**Search over strain along [11-20] under uniaxial stress for a target density in Si2GeSn (P3m1)**

The question here is at which strain along [11-20] under uniaxial stress the density of Si2GeSn (P3m1) reaches 4.182 g/cm³, within 0.005 g/cm³. We answer it with calculations using GFN1-xTB in tblite. Calculations are available only at the following settings: -3, -1.5, 0, +1.5 and +3 %.

The search begins with a run at 0 %. The result is 4.154 g/cm³. We know that stretching a crystal usually lowers its density. With the value too low, the next run uses −1.5 % and gives 4.181 g/cm³. The result lies within the tolerance, and no further runs are needed.